For TiO2 (rutile), the goal is a volume per atom of 11.03 Å³ within 0.02 Å³, and the biaxial strain in the (001) plane that gives it is sought through MACE-MPA-0 calculations in MACE. The available settings were limited to 0, +0.75, +1.5 and +2.25 %.

Starting at 0 %, the calculation gives 10.68 Å³.
So far the result is too low, and because stretching a crystal usually gives it more volume, the search moves to +0.75 %. There the calculation gives 10.79 Å³.
The last two runs, joined by a straight line, point to about +2.39 %. The run is made at +2.25 %, the nearest available setting, with a result of 11.02 Å³.
With this value inside the tolerance, the search stops after three runs.